**Matching a target band gap within a set of crystals of space group R3**

Which of 10 crystals of space group R3 has a band gap of 2.63 eV, within 0.20 eV? We calculate the band gap with PBE in Quantum ESPRESSO 7.5, one candidate at a time. The following table shows the formation energy for all candidates, known from earlier calculations.

```
candidate   formation energy (eV/atom)
YIn3O6                           −2.04
YGa3O6                           −2.18
LuAl6GaO12                       −2.87
YAl3O6                           −3.04
Ga2InBiO6                        −1.51
Co6PdPtSi8                       −0.47
Co3PtSi4                         −0.48
LiSn2SbO6                        −1.49
Ni3PtSi4                         −0.35
CoNi3Si4                         −0.45
```

To choose the next candidate, we use a trend seen in earlier results for crystals of space group R3: those with a higher formation energy mostly have a smaller band gap.

First we calculate Co3PtSi4 and obtain 0.00 eV. We need a higher result, which points to a lower formation energy. YIn3O6, with −2.04 eV/atom, gives 1.86 eV. A linear estimate gives a formation energy of about −2.69 eV/atom for the target. The nearest remaining candidate is LuAl6GaO12 (−2.87 eV/atom), which gives 4.64 eV. The last two results, joined by a straight line, point to a formation energy of about −2.27 eV/atom. Among those left, YGa3O6 is closest at −2.18 eV/atom. It gives 2.68 eV. This is within the tolerance, so this crystal is the one we were looking for.